### Searching crystals of space group R-3m for a chosen effective hole mass

The question is which of 10 crystals of space group R-3m has an effective hole mass of 0.23 mₑ, within 0.03 mₑ. We calculate the effective hole mass with LDA in SIESTA 5.4.2, one candidate at a time. We can start from what earlier calculations tell us, namely the minimum direct gap of each candidate:

```
candidate	minimum direct gap (eV)
Zn2Al3InO8	3.189
CaPbSe2	1.383
Al4C3	1.976
HgPb3S4	0.458
HfIN	2.051
CdPb3S4	0.503
CaAs2C	0.514
SrCN2	4.198
KYS2	2.691
LiAgCl2	3.108
```

Earlier results for crystals of space group R-3m show that those with a larger minimum direct gap mostly have a larger effective hole mass. That gives us a way to choose the next candidate.

1. Let's begin with LiAgCl2. Its effective hole mass is 0.88 mₑ.
2. The result is above the target, so we pick a crystal with a smaller minimum direct gap, namely Al4C3 at 1.976 eV, and get 0.77 mₑ.
3. The value is above the target, so we move to CdPb3S4, with its smaller minimum direct gap of 0.503 eV. It gives 0.24 mₑ.

That meets the target of 0.23 mₑ within the tolerance, so this crystal is the answer. The search took three runs.